Goal: the strain along [0001] under uniaxial stress at which the volume per atom of Ge3Sn (R3m) reaches 25.959 Å³, within 0.020 Å³. Calculations with GFN1-xTB in tblite answer this. Runs are possible only at -2, -1, 0, +1 and +2 %.

Run 1 at 0 % gives 26.190 Å³. The value so far is too high. Since stretching a crystal usually gives it more volume, the next run used −2 %, which gave 25.969 Å³. The target, 25.959 Å³, is met within tolerance. Search complete.